## Finding the biaxial strain in the (0001) plane that gives Y2CdP2Br2 (R3m) a chosen strain normal to the plane

The task is to find the biaxial strain in the (0001) plane at which Y2CdP2Br2 (R3m) has a strain normal to the plane of −0.93 %, within 0.10 %. Calculations with r2SCAN, run in VASP 6.6.1, provide the answer. The available runs cover -1.5, -0.75, +0.75 and +1.5 % and nothing in between.

At +0.75 %, the first calculation yields −0.64 %.

The value so far is too high. Since a crystal that is stretched in a plane usually gets thinner across it, the next setting to try is +1.5 %, which gives −1.25 %.

No setting reaches the target of −0.93 %. It lies between the results for the neighbouring settings +0.75 % and +1.5 %, but neither is within the tolerance. The closer of the two is +0.75 %, with −0.64 %, and a straight line between the two results meets the target at about +1.11 %.